Problem: which of 8 crystals of space group I4/mmm that contain arsenic has a lattice parameter a of 3.82 Å, to within 0.03 Å? We calculate the lattice parameter a with LDA in GPAW 26.7.0, one candidate at a time.

Below is the mean atomic mass of each candidate, known before the search starts.

```
candidate  mean atomic mass (u)
NbAs2                      80.9
BaFe2As2                   79.8
CaRu2As2                   78.4
Ca2As                      51.7
BaNi2As2                   80.9
BaRu2As2                   97.9
CaPd2As2                   80.6
WAs2                      111.2
```

What we know from crystals of space group I4/mmm that contain arsenic is that a higher mean atomic mass tends to come with a smaller lattice parameter a. The choice of candidates follows from this.

The first calculation, for CaPd2As2, gives 4.24 Å. That is too high, so the next candidate has a higher mean atomic mass: BaRu2As2, with 97.9 u. It gives 4.12 Å. The value exceeds the target. Next is WAs2, with a higher mean atomic mass, namely 111.2 u. The calculation gives 3.08 Å. After three runs, we can close the search without a hit. The results and the guiding rule place the wanted mean atomic mass between 97.9 u and 111.2 u, and no remaining candidate lies there. The nearest value we found belongs to BaRu2As2, with 4.12 Å.